Reaching a chosen mean nearest-neighbour distance in NbAl2 (I4/mmm) by adjusting the pressure

The target is a mean nearest-neighbour distance of 2.6717 Å (within 0.0030 Å) for NbAl2 (I4/mmm). Calculations with PBEsol in the unnamed plane-wave code locate the required pressure. We considered exclusively the values 0, 3, 6 and 9 GPa.

The first run, at 0 GPa, gives 2.7347 Å.

Because pressure usually brings the atoms closer together, a result that is too high points to 6 GPa as the next setting. This run gives 2.6918 Å.

Linear estimation from the last two points suggests about 8.8 GPa, so 9 GPa is run next, yielding 2.6733 Å.

Since this matches the target of 2.6717 Å within the tolerance, no further runs are needed.